The aim is a Fermi velocity of 4.935 ×10⁵ m/s for LiSbS2 (Pmmm), with a tolerance of 0.020 ×10⁵ m/s. The required pressure is located by a series of LDA calculations in SIESTA 5.4.2. The settings considered here are restricted to 0, 2, 4 and 8 GPa.

At 8 GPa, a value of 5.406 ×10⁵ m/s is obtained.

The first calculation used the setting at one end of the range and gave a value above the target. The search was accordingly restricted to the remaining side, where 4 GPa yielded 4.940 ×10⁵ m/s. The target is thus reached within the tolerance, and the search was completed after two runs.